Strain along [100] under uniaxial stress needed to reach a target density for Zr3HfN4 (C2/m)

Using SevenNet 0.13.0 with SevenNet-l3i5, we look for the strain along [100] under uniaxial stress at which the density of Zr3HfN4 (C2/m) comes to 8.714 g/cm³, to within 0.005 g/cm³. At settings other than -1.5, -0.75, 0, +0.75 and +1.5 %, no runs can be done.

At 0 %, the first run gives 8.691 g/cm³. The value so far is too low. Since stretching a crystal usually lowers its density, the next run moves to -1.5 %, which gives 8.740 g/cm³.

By a linear estimate, the target lies at about -0.70 %. Running at the nearest setting, -0.75 %, yields 8.716 g/cm³. This falls within the tolerance, so the search for 8.714 g/cm³ ends with three runs.